The question here is which strain along [110] under uniaxial stress sets the volume per atom of AlSb (zinc blende) to 29.683 Å³, within 0.010 Å³, and we answer it with PBEsol calculations in SIESTA. The available settings are -1.5, -0.75, 0, +0.75 and +1.5 %, and no others.

The first run, at -0.75 %, gives 29.534 Å³. So far the result is too low, and stretching a crystal usually gives it more volume. The search therefore continues with +0.75 % and obtains 29.683 Å³. With this value inside the tolerance, no further run is needed.